Tuning the lattice parameter a of NaBr (rock salt) through the share of Na replaced by Li

For NaBr (rock salt), the share of Na replaced by Li is varied until the lattice parameter a reaches 5.56 Å within 0.03 Å, with each run calculated by r2SCAN in GPAW 26.7.0. The choice is limited to 0, 25, 50, 75 and 100 %, because runs were possible only at these settings.

At 50 %, the first calculation gives 5.76 Å. Because the value is too high and one run gives no direction, a second calculation is done at 25 %. The result is 5.86 Å. From a straight line through the last two runs, the target should be reached near 100 %. The run at 100 %, the nearest available setting, gives 5.50 Å. With the target between the values at 50 % and 100 %, the next setting is 75 %, which gives 5.64 Å. The target of 5.56 Å lies between the results for 75 % and 100 %, which are neighbours among the available settings. Neither result is within the tolerance, so the search found no matching setting. The nearest is 100 % at 5.50 Å, and linear interpolation puts the target at about 89 %.

The following table gives every run from this section in the order of calculation.

| share replaced (%) | a (Å) |
|---|---|
| 50 | 5.76 |
| 25 | 5.86 |
| 100 | 5.50 |
| 75 | 5.64 |